### Finding the strain along [001] under uniaxial stress that gives Nb2O5 (C2/m) the wanted volume per atom

We want to find the strain along [001] under uniaxial stress at which Nb2O5 (C2/m) has a volume per atom of 14.117 Å³, within 0.020 Å³. The runs are done with PBEsol in Quantum ESPRESSO. Keep in mind that calculations are available only at -1.2, 0, +1.2 and +2.4 %, so the answer has to be one of these settings.

The calculation at 0 % comes out at 13.903 Å³. So far the result is too low. Recall that stretching a crystal usually gives it more volume. Following that, we try +2.4 % next and obtain 14.122 Å³. The target is met within the tolerance, and the search is complete.